Using revPBE in SIESTA 5.4.2, I search for the pressure at which the effective hole mass of NaYGe2O6 (P4/mmm) equals 1.77 mₑ, within 0.01 mₑ. The crystal structures used here had already been relaxed with PBEsol. For this question, I am limited to 0, 4, 8 and 16 GPa.

I start with a run at 0 GPa and obtain 1.82 mₑ. Since I began at an extreme setting and the value was too high, every remaining candidate lies on one side of it. I therefore move to 4 GPa and obtain 1.77 mₑ. That is close enough to the target of 1.77 mₑ, and I stop after two runs.